The biaxial strain in the (001) plane required for a target density in Al4Ni3Pt (P4/mmm)

At which biaxial strain in the (001) plane does Al4Ni3Pt (P4/mmm) attain a density of 7.79 g/cm³, to within 0.01 g/cm³? This was determined from MACE-MPA-0 calculations performed with MACE. Calculations are available only at the following settings: 0, +0.8, +1.6 and +2.4 %.

An initial calculation at 0 % yields 7.87 g/cm³.

It is known that stretching a crystal usually lowers its density. As the value so far was too high, the search moved to +0.8 %, where the result was 7.85 g/cm³.

The previous change moved the value toward the target without reaching it. Proceeding further, to +1.6 %, yields 7.82 g/cm³.

Drawing a straight line through the two most recent runs gives an estimate of about +2.40 %. The nearest setting available is +2.4 %, which yields 7.79 g/cm³.

The tolerance is thus satisfied, and the search terminates after four runs.